**Dependence of the band gap of CsI (CsCl type) on the share of Cs replaced by Rb and search for a target value**

The question addressed here is which share of Cs replaced by Rb yields a band gap of 3.535 eV for CsI (CsCl type), within 0.020 eV. It is answered by PBEsol calculations in Quantum ESPRESSO 7.5. Runs are possible at 0, 33.3, 66.7 and 100 % only, and no other settings were considered.

The first calculation, at 100 %, gives 3.419 eV. With the first run placed at the extreme setting and its value too low, all remaining candidates lay on one side. Of these, 66.7 % was calculated next and yielded 3.534 eV. The target value, 3.535 eV, is thus reached within the tolerance, and the search was stopped.